Our target is a substitution energy of −1.03 eV, within 0.08 eV, among 11 point defects in crystals that contain phosphorus. The substitution energy is calculated one crystal at a time with r2SCAN+SOC in the unnamed plane-wave code.

Earlier calculations give us the distance to the site's neighbours of every candidate, listed below.

| candidate | crystal structure | defect | mean distance to neighbours (Å) |
|---|---|---|---|
| Zn2Si2As3P | C2 | S-doped, cell of 32 atoms | 2.406 |
| CdP2 | Pna2_1 | Te-doped, cell of 24 atoms | 2.608 |
| Ti2SbP | P6_3/mmc | Sn-doped, cell of 32 atoms | 2.840 |
| Al4PN3 | P3m1 | S-doped, cell of 32 atoms | 2.294 |
| Sc7P3 | P6_3mc | Nb-doped, cell of 40 atoms | 2.654 |
| YP5 | P2_1/m | Ca-doped, cell of 36 atoms | 3.041 |
| CdSnP2 | I-42d | Ga-doped, cell of 32 atoms | 2.401 |
| LiNi2P2 | I4/mmm | Cd-doped, cell of 25 atoms | 2.928 |
| TaP | I4_1md | Hf-doped, cell of 36 atoms | 2.569 |
| CuAg2PSe4 | I-4 | Si-doped, cell of 40 atoms | 2.290 |
| Pd5SnP | P4/mmm | Sb-doped, cell of 28 atoms | 2.856 |

Earlier results for point defects in crystals that contain phosphorus show that those with a larger distance to the site's neighbours mostly have a higher substitution energy. We use this to guide the choice. Our first calculation, for Nb-doped Sc7P3, gives 0.18 eV. That is too high, so next we take a crystal with a smaller distance to the site's neighbours: S-doped Al4PN3, whose distance to the site's neighbours is 2.294 Å. It gives −0.51 eV. The value is too high. Going to a smaller distance to the site's neighbours, the next candidate is Si-doped CuAg2PSe4 at 2.290 Å, giving −1.05 eV. Close enough to −1.03 eV. This crystal is the one we were after.